## Reaching a target density in Ta6NbC7 (Immm) by varying the biaxial strain in the (001) plane

To find the biaxial strain in the (001) plane at which Ta6NbC7 (Immm) has a density of 13.52 g/cm³, within 0.02 g/cm³, a series of MACE-MPA-0 calculations was run in MACE. Only the settings -1, -0.5, 0, +0.5 and +1 % were available for the runs.

The search begins at 0 %, with a result of 13.36 g/cm³.
At this point the result is too low. It is known that stretching a crystal usually lowers its density. This points the search toward −1 %, where the value is 13.52 g/cm³.
That value is close enough to the target of 13.52 g/cm³, and no further runs are needed.